## Finding a wanted effective hole mass among crystals of four elements

Among 10 crystals of four elements, we look for an effective hole mass of 2.71 mₑ, with a tolerance of 0.09 mₑ. The effective hole mass is calculated with mBJ in VASP 6.6.1, one crystal after another. Before these calculations, all structures had been relaxed with r2SCAN. For each candidate the band gap is already known from earlier calculations:

```
candidate           band gap (eV)
ZrSnPb2O6 (Pm)               3.44
Sc4MnZnSe8 (F-43m)           1.09
CaZnC2O6 (R-3)               6.61
AlGaIn4N6 (Cm)               1.68
MgCdB4H16 (Cmm2)             6.80
SiGe2SnO8 (Imm2)             3.64
La4LuSc3O12 (P-1)            4.18
Sc3Al2GaN6 (Pmm2)            1.91
AlGa4In3N8 (Pm)              1.87
Y2GaIn3N6 (Cm)               1.94
```

In earlier results for crystals of four elements, a larger band gap usually came with a larger effective hole mass. The search makes use of this.

1. First we calculate AlGaIn4N6 and obtain 0.50 mₑ.
2. That falls short. A crystal with a larger band gap is next, namely MgCdB4H16 at 6.80 eV, giving 2.69 mₑ.

The search ends here, since this crystal is the one sought.